Here the question is which of 13 crystals that contain boron gives a minimum direct gap of 1.5 eV. A deviation of 0.1 eV is allowed. The minimum direct gap is calculated candidate by candidate, using PBEsol in FLEUR MaX-R8.1. These calculations used fixed structures. They had been relaxed earlier with r2SCAN. Each candidate comes with a known mean atomic mass. The values are listed here.

```json
[
  {"candidate": "B3AsP2", "structure": "I-4m2", "mean atomic mass (u)": 28},
  {"candidate": "BAs", "structure": "zinc blende", "mean atomic mass (u)": 43},
  {"candidate": "B3As2P", "structure": "Imm2", "mean atomic mass (u)": 36},
  {"candidate": "GaBP2", "structure": "P-4m2", "mean atomic mass (u)": 36},
  {"candidate": "AlBAsN", "structure": "R3m", "mean atomic mass (u)": 32},
  {"candidate": "GaBN2", "structure": "P-4m2", "mean atomic mass (u)": 27},
  {"candidate": "B2SbAs", "structure": "P-4m2", "mean atomic mass (u)": 55},
  {"candidate": "AlBP2", "structure": "R3m", "mean atomic mass (u)": 25},
  {"candidate": "GaB2SbP2", "structure": "P3m1", "mean atomic mass (u)": 46},
  {"candidate": "AlB2As3", "structure": "P3m1", "mean atomic mass (u)": 46},
  {"candidate": "GaBAs2", "structure": "R3m", "mean atomic mass (u)": 58},
  {"candidate": "BP", "structure": "R-3m", "mean atomic mass (u)": 21},
  {"candidate": "Al2BP3", "structure": "I-4m2", "mean atomic mass (u)": 26}
]
```

Earlier results for crystals that contain boron show a trend. Those with a higher mean atomic mass mostly have a smaller minimum direct gap. This guides the choice.

AlBAsN is calculated first. The result is 0.6 eV. The value is too low. The next crystal, BP, has a lower mean atomic mass: 21 u. It gives 2.4 eV. A linear estimate points to a mean atomic mass of roughly 26 u. Of the remaining crystals, Al2BP3 is closest, with 26 u. The calculation gives 1.0 eV. A linear estimate from the last two results gives a mean atomic mass of about 24 u. AlBP2 is nearest among those left. Its mean atomic mass is 25 u, and it gives 1.5 eV. This crystal meets the target of 1.5 eV. The search is complete.